## Finding a suitable minimum direct gap among crystals of three elements

The task is to find which of 14 crystals of three elements has a minimum direct gap of 3.53 eV, within 0.10 eV. We shall calculate the minimum direct gap with GLLB-SC in GPAW 26.7.0, taking one candidate after another. The crystal structures used here had already been relaxed with r2SCAN+D3(BJ), which is a different method.

The table below lists the mean atomic mass of each candidate, which is already known.

```
candidate	structure	mean atomic mass (u)
W3SeS5	Cm	87.9
ZnGa2S4	I-42m	47.6
WMoSe4	Pmmn	99.3
Hf2Se3S	P-3m1	104.3
Ge3Se2S4	P-1	56.0
Hf2Se3S	Pm	104.3
HfSeS	C2/m	96.5
SnBr2F2	Cmmm	63.3
CaH2O2	P-3m1	14.8
NbS2Cl2	C2/m	45.6
W2TeS3	C2/m	98.6
Mo2TeS3	P3m1	69.3
Al2SeS	P3m1	41.2
ZrGeTe4	Cmc2_1	112.4
```

For crystals of three elements, earlier results suggest that the minimum direct gap is mostly smaller where the mean atomic mass is higher. This is our guide in choosing the next candidate.

We begin with W3SeS5, which gives a minimum direct gap of 2.18 eV.

That falls short of the target, so we choose a candidate with a lower mean atomic mass, namely SnBr2F2 at 63.3 u. The calculation gives 3.24 eV.

A linear estimate from the last two results suggests a mean atomic mass of about 56.6 u. Among those left, Ge3Se2S4 is nearest at 56.0 u. Its result is 1.03 eV.

This time the rule of thumb fails: Ge3Se2S4 is further from the target than before. So mean atomic mass is not all that counts, and we keep going. Since the value is too low, we look for a lower mean atomic mass. CaH2O2 has 14.8 u, and its result is 8.32 eV.

Using a linear estimate from the last two results, the target should lie at a mean atomic mass of about 41.9 u. The nearest candidate left is Al2SeS, at 41.2 u, which gives 3.44 eV.

That is close enough to the target of 3.53 eV, so the search ends with this crystal.